## Screening crystals of the CdI2 type for a target Fermi velocity

The search covers 11 crystals of the CdI2 type. Sought: a Fermi velocity of 4.7 ×10⁵ m/s within 0.2 ×10⁵ m/s, calculated with PBE in VASP 6.6.1, one candidate per run.

Volume per atom of each candidate, from earlier calculations:

| candidate | volume per atom (Å³) |
|---|---|
| FeCo2 | 11.197 |
| Al2Co | 13.690 |
| Nb2Si | 17.893 |
| V2B | 11.465 |
| NiRu2 | 13.046 |
| Na2F | 20.181 |
| PdPt2 | 15.467 |
| MgSi2 | 19.422 |
| CoGe2 | 14.883 |
| IrTe2 | 25.355 |
| Ta2Ag | 18.252 |

Earlier results for crystals of the CdI2 type show that a larger volume per atom mostly goes with a higher Fermi velocity. This guides the choice of the next candidate.

First run on PdPt2: 3.4 ×10⁵ m/s.

A larger volume per atom should raise the result. Candidate Ta2Ag (18.252 Å³) gives 4.8 ×10⁵ m/s.

This crystal is the one sought. Search complete.